A search over pressure for a target band gap in BaZrAg2Te4 (Cmm2)

We want to find the pressure at which BaZrAg2Te4 (Cmm2) has a band gap of 1.74 eV, to within 0.03 eV. The calculations are done with HSE06@PBE in GPAW. All structures come from a preceding relaxation carried out with PBE. No settings other than 0, 1, 2 and 4 GPa can be used for a run.

We begin with 0 GPa, which yields 1.93 eV.
The first run used a setting at one end of the available range, and its result came out too high. Only settings on one side are left to try, so the next run uses 2 GPa. It gives 1.58 eV.
Drawing a straight line through the last two results, we expect the target near 1.1 GPa. The closest setting we can use is 1 GPa. It gives 1.74 eV.
Since this value is within the tolerance, we stop here, after three runs.